We seek the biaxial strain in the (0001) plane at which the mean nearest-neighbour distance of Zn7Se3S4 (R3m) equals 2.3445 Å to within 0.0008 Å. The calculations use PBEsol as implemented in VASP. Runs are limited to -0.75, 0, +0.75 and +1.5 %, and no intermediate settings are available.

The first run, at +1.5 %, gives 2.3611 Å.

So far the value is too high. It is known that stretching a crystal usually moves its atoms apart. The search therefore moves to 0 %, which gives 2.3503 Å.

A straight line through the last two runs reaches the target at about -0.81 %. The nearest available setting is -0.75 %, which gives 2.3449 Å.

The target value is thus reached within the tolerance, and the search ends at this point.